Setting the biaxial strain in the (001) plane to hit a target mean nearest-neighbour distance for B2AsN (P-4m2)

To find the biaxial strain in the (001) plane that gives B2AsN (P-4m2) a mean nearest-neighbour distance of 1.7823 Å (within 0.0008 Å), I ran GPAW with PBEsol at several settings. Keep in mind that the settings are limited to 0, +0.5, +1 and +1.5 %.

The first run, at 0 %, gave 1.7715 Å.

So far the value is too low. Since stretching a crystal usually moves its atoms apart, the next setting should be +0.5 %. It gives 1.7769 Å.

From the last two runs, a linear estimate gives roughly +1.00 %. So I ran +1 %, the nearest setting. That gave 1.7822 Å.

This lies within the tolerance of the target. The search took three runs.